Problem: at which strain along [111] under uniaxial stress does the minimum direct gap of CdS (zinc blende) reach 1.895 eV, within 0.006 eV? We answer this with calculations using HSE06@PBE in GPAW. The crystal structures were relaxed beforehand with PBEsol. Runs are possible only at the settings 0, +1.2, +2.4 and +3.6 %.

Step 1: run at 0 %. The value is 2.026 eV. The first setting lies at the end of the range. Its value is too high. So the search continues on the one side that is left, with +2.4 %. This gives 1.948 eV. The linear estimate is +4.0 %. Of the available settings, +3.6 % is nearest. It yields 1.899 eV. The result agrees with the target 1.895 eV within the tolerance. We stop after three runs.

The table below lists all runs described above. They appear in the order in which they were made.

| strain (%) | minimum direct gap (eV) |
|---|---|
| 0 | 2.026 |
| 2.4 | 1.948 |
| 3.6 | 1.899 |